Finding a crystal with a set minimum direct gap among crystals of three elements

Question: which of 11 crystals of three elements reaches a minimum direct gap of 1.182 eV, within 0.100 eV? I compute candidates one by one using optB86b-vdW in VASP. Structures had been relaxed with r2SCAN prior to these runs.

Each candidate's mean atomic mass is known in advance. The table gives it.

```
candidate	structure	mean atomic mass (u)
SrPbO3	I4/mcm	68.6
BaCu2O2	I4_1/amd	59.3
HfTiO4	I4_1/amd	48.4
ScAl3O6	Cm	22.2
LaScO3	P3m1	46.4
Ag5Cl4F	I4/mmm	70.0
ZrHf3O8	Amm2	62.9
Ga2In3P5	Imm2	63.9
Al5GaAs6	P3m1	54.5
IrSnSe	P2_1/c	130.0
InHO2	Pmn2_1	37.0
```

I rely on a trend from earlier results for crystals of three elements: those whose mean atomic mass is higher mostly have a minimum direct gap that is smaller. The first candidate is IrSnSe, and its minimum direct gap comes out as 0.821 eV. That is too low, so I turn to a crystal with a lower mean atomic mass: Ag5Cl4F, at 70.0 u. It gives 1.139 eV. The result is close enough to 1.182 eV. I take this crystal as the answer.